Target: a change in volume per atom of -3.0 %, within 0.4 %, for Al4In2BiAs4P (P3m1). Setting varied: pressure. Method: r2SCAN in the unnamed plane-wave code. Calculations are available only at 1.5, 3, 4.5 and 6 GPa.

Run one, at 4.5 GPa: -6.2 %. One run cannot show the direction for a value below the target. A run at 6 GPa is added and gives -7.9 %. The linear estimate from the last two runs is about 1.7 GPa. The closest setting available is 1.5 GPa, which gives -2.3 %. The results at 1.5 GPa and 4.5 GPa bracket the target. A run at 3 GPa gives -4.3 %. The settings 1.5 GPa and 3 GPa are neighbours, and the target of -3.0 % falls between their results. Neither is within tolerance. The best available is 1.5 GPa, with -2.3 %. Interpolation between the two suggests about 2.0 GPa.